Among 13 crystals of three elements, we searched for one with a Debye temperature of 226.6 K, within 20.0 K, calculating one candidate at a time with UPET 0.3.1 at the PET-OMat-S level.

Table entries below give the volume per atom of each candidate as known from earlier calculations.

| candidate | structure | volume per atom (Å³) |
|---|---|---|
| SrZnO2 | P4/mmm | 14.280 |
| NbV3C4 | Cmmm | 9.658 |
| CdHg5S6 | Pm | 26.830 |
| TiWN | Pmn2_1 | 12.184 |
| TaPt2Mo5 | P-4m2 | 15.977 |
| ScIn2N3 | Immm | 12.564 |
| InFe2Pb | Imm2 | 18.908 |
| Ti2CrN3 | P-3m1 | 9.320 |
| Ge3SeS2 | P-3m1 | 20.969 |
| YSc2N3 | Immm | 12.627 |
| TiCuMo | P4/nmm | 14.663 |
| TiAl2Rh | R-3m | 15.486 |
| ThCoPb | P-62m | 22.272 |

For crystals of three elements, earlier results indicate that the Debye temperature is mostly lower where the volume per atom is larger. We use this to guide the choice. For the first candidate, Ti2CrN3, the calculation gives 761.4 K. As the result is too high, Ge3SeS2 was taken next because of its larger volume per atom, 20.969 Å³, and it gives 320.8 K. A linear estimate from the last two results places the target near a volume per atom of 23.460 Å³. The closest remaining candidate is ThCoPb, with 22.272 Å³. It gives 209.2 K. This matches the target of 226.6 K within the tolerance, so this crystal is the one in question.